## The minimum direct gap of Ge3N4 (P31c) as a function of pressure

At which pressure does the minimum direct gap of Ge3N4 (P31c) come to 4.423 eV, within 0.070 eV? We answer this with calculations using HSE06@PBE in GPAW 26.7.0. The calculations start from structures that had already been relaxed with PBEsol. Only the settings 0, 4, 8 and 16 GPa were available for the calculations.

Our first run is at 0 GPa, and it comes out at 3.733 eV. Our first run used the outermost setting there is, and the value it gave is too low. That leaves just one side to explore, so we move on to 8 GPa, which yields 4.198 eV.

The step helped but fell short, so we push on to 16 GPa. The result is 4.566 eV. The search ends without a match. The target of 4.423 eV falls between the results for the neighbouring settings 8 GPa and 16 GPa, but both miss it by more than the tolerance. Of the two, 16 GPa comes closest with 4.566 eV, and a straight line between them meets the target at about 12.9 GPa.